We set out to find which thickness of a film with (10-11) faces gives NaSbO3 (R-3) a band gap of 4.77 eV, within 0.03 eV, by calculating with PBE0@PBE in GPAW. The crystal structures had already been relaxed with PBE before these calculations were made. The calculations can only be run at a fixed set of settings, however: 4.5, 9, 13.5 and 18 Å.

Starting at 13.5 Å, we obtain 4.22 eV. Too low, then. Since one result says nothing about the direction of change, a further run follows at 9 Å, producing 4.28 eV. We are heading the right way but have not gone far enough, so 4.5 Å comes next. It gives 4.78 eV. The search is over: the run at 4.5 Å gives 4.78 eV, which meets the target of 4.77 eV. It took three runs.